Finding the strain along [1-100] under uniaxial stress that gives LaIr3 (R-3m) the required density

We want the strain along [1-100] under uniaxial stress at which LaIr3 (R-3m) has a density of 16.22 g/cm³, to within 0.01 g/cm³. The runs below use PBEsol in VASP. Only the settings 0, +1, +2 and +3 % can be used here, so any value in between has to be judged from these runs.

Run 1 is at 0 % and yields 16.37 g/cm³. The current value is too high, and stretching a crystal usually lowers its density. This points to +2 % as the next setting. The run gives 16.29 g/cm³. Drawing a straight line through the last two results, the target falls at about +3.7 %. The nearest setting we can use is +3 %. It gives 16.22 g/cm³. This falls inside the tolerance, so no further runs are needed. In total the search took three runs.